# Searching among crystals of two elements for a crystal with a chosen Debye temperature

Target for this search: a Debye temperature of 283.17 K, within 10.00 K, among 12 crystals of two elements. Candidates are calculated in turn with PBEsol in the unnamed code. Earlier calculations already provide mean nearest-neighbour distance for all candidates, summarised in this table.

\begin{tabular}{lrr}
\hline
candidate & structure & mean nearest-neighbour distance (Å) \\
\hline
SiSn & R-3m & 2.5397 \\
Ta6Nb & R-3 & 2.8277 \\
Ta6C5 & C2/m & 2.1449 \\
Ni7Pd & Fm-3m & 2.4956 \\
MnSe & Cmc2\_1 & 2.4572 \\
Sn5C3 & P-43m & 2.3205 \\
In3Pb & Cmmm & 3.2676 \\
ThCu2 & P6/mmm & 2.6802 \\
LaCu2 & P6/mmm & 2.6776 \\
Ti6C5 & C2/m & 2.0722 \\
RhPb & NiAs type & 2.7369 \\
Cu3Pt & Cu3Au type & 2.5927 \\
\hline
\end{tabular}

Guiding the choice is a rule from earlier results for crystals of two elements: as mean nearest-neighbour distance rises, Debye temperature mostly falls.

Starting with MnSe, the calculation gives 178.48 K. Too low. Next is Ta6C5, whose mean nearest-neighbour distance of 2.1449 Å is smaller, with a result of 517.99 K. Joining the last two results by a straight line gives a mean nearest-neighbour distance of about 2.3609 Å. Sn5C3, with 2.3205 Å, is nearest among those left and yields 284.47 K. That matches 283.17 K closely enough, so the search stops after three runs.